Among 10 films with (110) faces that contain sulfur, one is sought whose ionisation energy equals 6.77 eV within 0.10 eV. The candidates are calculated one after the other with PBE in Quantum ESPRESSO. The values of mean nearest-neighbour distance from earlier calculations are collected in the following table.

```
candidate       crystal structure                   film  mean nearest-neighbour distance (Å)
Li3PSe2S2(110)               Fmm2                  5.8 Å                               2.2356
AgPS3(110)                   C2/m                  5.7 Å                               2.1238
Cd2TeS(110)                     –  9 Å, S at the surface                               2.6149
LaSO(110)                    Cmce                 10.9 Å                               2.2312
BaS(110)                rock salt                 13.7 Å                               3.0900
CaSO4(110)                  F-43m                  9.1 Å                               1.5909
PbSnS2(110)                Pmc2_1                 11.9 Å                               2.6794
SiS2(110)                   I-42d                 14.0 Å                               2.1114
CdS(110)              zinc blende                  4.1 Å                               2.4808
SnS(110)                     Pnma                  3.8 Å                               2.5922
```

Among films with (110) faces that contain sulfur, the ionisation energy has in earlier results mostly fallen as the mean nearest-neighbour distance rises, and the search is guided accordingly.

1. The first candidate is Cd2TeS(110), whose ionisation energy comes out as 5.43 eV.
2. The value is too low. Taking SiS2(110) next, whose mean nearest-neighbour distance is 2.1114 Å and thus smaller, gives 6.78 eV.

This crystal therefore satisfies the condition, and the search ends after two runs.